Searching crystals of three elements for a target degree of spin polarisation near the Fermi level

This search looks for a degree of spin polarisation near the Fermi level of 99 %, within 3 %, among 13 crystals of three elements. Each candidate is calculated in turn with PW91 in GPAW. Before computing these properties, we relaxed each structure with PBE. Each candidate is listed with its known mean atomic mass.

| candidate | mean atomic mass (u) |
|---|---|
| MnBO3 (R-3c) | 22.7 |
| VWO4 (I-4m2) | 49.8 |
| NiAg2Pt (P3m1) | 117.4 |
| CdNiS2 (R3m) | 58.8 |
| Fe2CoPd (P-6m2) | 69.3 |
| Mn2BiSb (P-6m2) | 110.2 |
| Co3HgC (Pm-3m) | 77.9 |
| MnRh2Ge (Heusler) | 83.3 |
| CsCuCl3 (P6_3/mmc) | 60.6 |
| CsTiCl3 (P6_3/mmc) | 57.4 |
| CoCuPd (P3m1) | 76.3 |
| TiIn3O6 (R3) | 48.8 |
| InCo4Ge (P-6m2) | 70.5 |

Earlier results for crystals of three elements show that a higher mean atomic mass mostly goes with a lower degree of spin polarisation near the Fermi level. This trend guides the choice of candidates.

The first candidate is CoCuPd. Its degree of spin polarisation near the Fermi level comes out as 66 %.

This falls short of the target. The next candidate has a lower mean atomic mass. We choose VWO4, with 49.8 u, which yields 77 %.

The result is too low. We therefore pick a crystal with a lower mean atomic mass: MnBO3, at 22.7 u. It gives 100 %.

With this result inside the tolerance, the search identifies this crystal and stops.